**Step by step: matching a target substitution energy among cerium-doped crystals**

Our goal is a crystal with a substitution energy of 1.6 eV, within 0.2 eV, chosen from 10 cerium-doped crystals. The calculations use PET-OMat-S in UPET 0.3.1, and we run them for one candidate at a time. The table below lists the distance to the site's neighbours of each candidate, known from earlier calculations.

```
candidate	crystal structure	defect	mean distance to neighbours (Å)
Si3N4	P31c	Ce-doped, cell of 28 atoms	2.1603
La2O3	P-3m1	Ce-doped, cell of 30 atoms	2.4741
LaAgO2	R-3m	Ce-doped, cell of 28 atoms	2.3107
SiGeSnN4	P2_1/m	Ce-doped, cell of 28 atoms	2.1858
Si2GeN4	P2_1/m	Ce-doped, cell of 28 atoms	2.1248
Al3InO6	R3	Ce-doped, cell of 40 atoms	2.2528
HfO2	P2_1/c	Ce-doped, cell of 24 atoms	2.2813
LaAuPb	P6_3mc	Ce-doped, cell of 24 atoms	3.5303
Al2O3	C2/m	Ce-doped, cell of 30 atoms	2.1557
In2O3	R-3c	Ce-doped, cell of 30 atoms	2.3324
```

Earlier results for cerium-doped crystals show that those with a larger distance to the site's neighbours mostly have a lower substitution energy. We can use this to guide our choice among the candidates. We begin the search with Ce-doped Si2GeN4. The result is 2.7 eV. The result is above the target. Moving to a larger distance to the site's neighbours leads to Ce-doped In2O3, whose distance to the site's neighbours is 2.3324 Å. The calculation gives -4.4 eV. Joining the last two results with a straight line points to a distance to the site's neighbours near 2.1570 Å. We choose Ce-doped Al2O3, whose distance to the site's neighbours of 2.1557 Å is closest, and get 1.7 eV. Because this result is within the tolerance, this crystal is the one we were looking for.